Adjusting strain along [100] under uniaxial stress to reach a target minimum direct gap in LaYAl2O6 (I-42m)

The aim is to find the strain along [100] under uniaxial stress that brings the minimum direct gap of LaYAl2O6 (I-42m) to 3.572 eV, within a tolerance of 0.007 eV. The calculations are carried out with PBE in SIESTA 5.4.2. The geometries were not relaxed in these calculations but taken from an earlier relaxation with PBEsol. No settings other than -1.6, -0.8, 0, +0.8 and +1.6 % could be computed in this series.

At 0 %, the result was 3.683 eV. As the value is too high and the direction is not yet known, a second point was calculated at +0.8 %. The result was 3.699 eV. Since the previous step led away from the target, -1.6 % was tried on the other side. The result was 3.568 eV. The target is thus met within the tolerance, and the search concludes.